### Crystals of space group C2/m: search by Debye temperature

The goal is a Debye temperature of 866 K, within 30 K, among 12 crystals of space group C2/m. We calculate candidates one by one with PBE in the unnamed code.

The following table gives the mean atomic mass, known in advance, for each candidate.

\begin{tabular}{lr}
\hline
candidate & mean atomic mass (u) \\
\hline
Cd2Sb2O7 & 53 \\
Cd2P2O7 & 36 \\
Mg4Zn3O7 & 29 \\
BaCa5 & 56 \\
YSc4N5 & 34 \\
AgHgPd2 & 130 \\
Sc2AlN3 & 26 \\
Ba2SiN2Cl2 & 57 \\
Sc4AlN5 & 28 \\
Nb3Cr2N5 & 45 \\
TiNbV2O8 & 31 \\
Al2Ga3InN6 & 38 \\
\hline
\end{tabular}

Among crystals of space group C2/m, a higher mean atomic mass mostly goes with a lower Debye temperature, according to earlier results. This guides which candidate we try.

1. We start with AgHgPd2, which gives 208 K.
2. The result is too low. Next comes Ba2SiN2Cl2, whose mean atomic mass is lower at 57 u, and it yields 210 K.
3. The value falls short, and Sc4AlN5 (mean atomic mass 28 u, which is lower) comes next, giving 879 K.

That makes this crystal the one we want, and we stop here.